Sequential PBE calculations in the unnamed code are used to identify, among 14 crystals that contain indium, a crystal with a minimum optical phonon frequency of 50.1 cm⁻¹ within 4.0 cm⁻¹.

Earlier calculations give the bulk modulus of each candidate:

| candidate | bulk modulus (GPa) |
|---|---|
| MgIn3 (P4/mmm) | 36.1 |
| In2SbP (P3m1) | 44.6 |
| AlIn3Sb2P2 (Amm2) | 49.2 |
| YScInN3 (Imm2) | 166.7 |
| BaSrIn2O5 (Cc) | 92.8 |
| Ti2InNi2P (R3m) | 133.7 |
| Sc5In2N7 (C2/m) | 186.5 |
| In4As3P (Cmm2) | 51.0 |
| In6Sb3As2P (P31m) | 42.3 |
| In2CdO4 (spinel) | 126.0 |
| Ga3In2N5 (C2) | 149.1 |
| GaIn2Sb2P (Cm) | 45.7 |
| In4SbAsP2 (Pm) | 48.8 |
| In4Se3S3 (R32) | 62.4 |

Candidates are ordered using a trend found earlier for crystals that contain indium, in which a higher bulk modulus mostly goes with a higher minimum optical phonon frequency.

The search starts with BaSrIn2O5: 74.7 cm⁻¹. The next candidate, In4Se3S3, has a lower bulk modulus of 62.4 GPa, chosen because the last result was too high. Its result is 47.2 cm⁻¹. As this result lies within tolerance of the target value, this crystal is the one sought.